### A target density of states near the Fermi level among crystals with the cubic Laves structure that contain cobalt

To find which of 8 crystals with the cubic Laves structure that contain cobalt reaches a density of states near the Fermi level of 1.13 states/eV per atom within 0.02 states/eV per atom, calculations with PBE in VASP 6.6.1 are made candidate by candidate.

The table below lists the mean atomic mass, already known, for each candidate.

| candidate | mean atomic mass (u) |
|---|---|
| NbCo2 | 70.3 |
| Co2Mo | 71.3 |
| ScCo2 | 54.3 |
| LuCo2 | 97.6 |
| TaCo2 | 99.6 |
| ZrCo2 | 69.7 |
| Co2W | 100.6 |
| HfCo2 | 98.8 |

Since earlier results for crystals with the cubic Laves structure that contain cobalt show a higher mean atomic mass mostly going with a higher density of states near the Fermi level, the candidates are chosen accordingly.

1. Calculated first, Co2W gives 1.68 states/eV per atom.
2. Next, because the value is too high, comes ScCo2, whose mean atomic mass of 54.3 u is lower. Its result is 1.13 states/eV per atom.

Since this is within the tolerance of the target value, this crystal is the one that was looked for, found after two runs.